Which of 11 crystals of space group I4/mcm that contain oxygen has a density of 6.094 g/cm³, within 0.200 g/cm³? To find out, I calculated the density of the candidates one at a time with r2SCAN in VASP.

The table below lists the mean atomic mass of each candidate, which was known beforehand:

| candidate | mean atomic mass (u) |
|---|---|
| HfCdO3 | 67.8 |
| RuPbO3 | 71.3 |
| SrTaO3 | 63.3 |
| CaRuO3 | 37.8 |
| K3SeO4F | 31.0 |
| EuTiO3 | 49.6 |
| CaTiO3 | 27.2 |
| ScBiO3 | 60.4 |
| BaPbO3 | 78.5 |
| CaZrO3 | 35.9 |
| CaMoO3 | 36.8 |

The search was guided by a trend seen in earlier results for crystals of space group I4/mcm that contain oxygen, namely that a higher mean atomic mass mostly comes with a higher density.

For K3SeO4F, the first candidate, the result was 3.061 g/cm³. That is too low, so I took a crystal with a higher mean atomic mass next: ScBiO3, with a mean atomic mass of 60.4 u. It gave 7.670 g/cm³. A linear estimate from the last two results gives a mean atomic mass of about 50.3 u. The closest remaining candidate is EuTiO3, with 49.6 u, which gave 6.969 g/cm³. The last two results, taken on a straight line, point to a mean atomic mass of about 36.1 u. With 35.9 u, CaZrO3 comes nearest of the remaining candidates, and its result was 4.504 g/cm³. As the value was too low, I moved to CaRuO3, whose mean atomic mass of 37.8 u is higher. It gave 5.465 g/cm³. I regret that the search ended without finding a crystal that meets the requirement. By the rule that guided it and by the results obtained, the mean atomic mass of the wanted crystal should fall between 37.8 u and 49.6 u. No untried candidate lies in that interval. Of all the crystals computed, CaRuO3 came closest, with 5.465 g/cm³.